# Finding the biaxial strain in the (10-10) plane that gives AlCoNi (P3m1) the net spin moment per atom I want

To find the biaxial strain in the (10-10) plane at which AlCoNi (P3m1) has a net spin moment per atom of 0.41 μB (within 0.01 μB), I ran a series of PBEsol calculations with FLEUR. Keep in mind that the available settings are limited to -2.25, -1.5, -0.75 and 0 %.

Starting at -0.75 %, the calculation yields 0.38 μB. That is lower than wanted. To find out in which direction to move, a second run was done at 0 %, with the result 0.41 μB. This is close enough to the target of 0.41 μB, and the search ends after two runs.